Among 8 crystals of three elements, the question is which has a maximum zone-centre phonon frequency without LO shift of 599 cm⁻¹, within 20 cm⁻¹. To answer it, candidates are calculated in turn with PBE in VASP. Values of the mean nearest-neighbour distance for all candidates, known from earlier calculations, are given here.

| candidate | mean nearest-neighbour distance (Å) |
|---|---|
| Sc3GaO6 (R-3) | 2.032 |
| NaLiCl2 (P4/mmm) | 2.729 |
| Sc5InN6 (P2/m) | 2.250 |
| CdPbTe2 (P3m1) | 2.939 |
| Ba2SbI (P4/mmm) | 3.508 |
| Tl2BrCl (P4/mmm) | 3.422 |
| Mg4TeSe3 (R3m) | 2.617 |
| CsSrF3 (cubic perovskite) | 2.616 |

For crystals of three elements, previous results suggest a simple guide: where the mean nearest-neighbour distance is larger, the maximum zone-centre phonon frequency without LO shift is mostly lower. The candidates are picked with this in mind.

The first candidate is Mg4TeSe3, with a maximum zone-centre phonon frequency without LO shift of 314 cm⁻¹. Because this is too low, we try Sc3GaO6, which has a smaller mean nearest-neighbour distance (2.032 Å), and obtain 624 cm⁻¹. A linear estimate from the last two results places the target near a mean nearest-neighbour distance of 2.079 Å. The closest remaining candidate is Sc5InN6, at 2.250 Å. It gives 622 cm⁻¹. That is too high, so the next candidate has a larger mean nearest-neighbour distance: CsSrF3, with 2.616 Å. It gives 323 cm⁻¹. After four runs, the search ends without a match. The results so far and the rule that guided the search place the wanted crystal at a mean nearest-neighbour distance between 2.250 Å and 2.616 Å, yet none of the untried candidates falls in that range. The closest result was that of Sc5InN6, at 622 cm⁻¹.